# Matching a target minimum direct gap within crystals that contain boron

The question is which of 11 crystals that contain boron reaches a minimum direct gap of 3.73 eV, within 0.20 eV. Each candidate is calculated in turn, with LAK in VASP 6.6.1. Before these calculations, the structures had been relaxed with PBE.

Each candidate's mean atomic mass is already available:

```
candidate          mean atomic mass (u)
Al2GaBN4 (Pm)                      23.8
SnPbB12 (P4/mmm)                   32.5
Al3B5N8 (C2)                       15.4
AlBBi2O6 (P4/mmm)                  55.2
AlB3N4 (R3m)                       14.4
Al2InBN4 (Pm)                      29.5
Al2BAsN4 (Pm)                      24.5
ScAl3B2N6 (P3m1)                   19.3
Al2BSbAs2 (Cm)                     56.1
ScB3O6 (C2)                        17.3
Ga2BAs3 (P3m1)                     62.5
```

Guide for the search: in earlier results for crystals that contain boron, the minimum direct gap is mostly smaller where the mean atomic mass is higher.

The first candidate, AlBBi2O6, gives 1.52 eV. Below the target. Next candidate: Al2InBN4, with a lower mean atomic mass of 29.5 u. Result: 2.96 eV. A straight line through the last two results puts the target at a mean atomic mass of about 15.8 u. Of the candidates left, Al3B5N8 comes nearest with 15.4 u, and it gives 3.72 eV. It matches 3.73 eV within the tolerance. The search ends with this crystal.